This memo sets out a search among 10 crystals that contain tantalum for an elastic constant C12 of 159 GPa within 5 GPa, calculating one candidate at a time with PBE in VASP 6.6.1.

The formation energy of each candidate is known from earlier calculations and is listed below.

```
candidate,formation energy (eV/atom)
Ta2CoMo (Heusler),-0.14
TaMoN (R3m),-0.48
KTaAg2S4 (I-42m),-0.72
TaPb2BiO6 (R-3),-1.76
TaNbMo3 (R3m),-0.14
TaNbC (P3m1),-0.60
Ba2ZrTaO6 (P4/mmm),-3.07
TaMo3C4 (Pm-3m),-0.08
TaCoRu2 (P4/mmm),-0.19
TaNbGe (P3m1),0.04
```

The selection draws on earlier results for crystals that contain tantalum, in which a higher formation energy has mostly been accompanied by a higher elastic constant C12.

The first candidate is TaMo3C4, with an elastic constant C12 of 166 GPa. Being too high, this points towards a lower formation energy. The candidate Ta2CoMo, with a formation energy of -0.14 eV/atom, gives 155 GPa. The search is complete after two runs: Ta2CoMo, with a value of 155 GPa.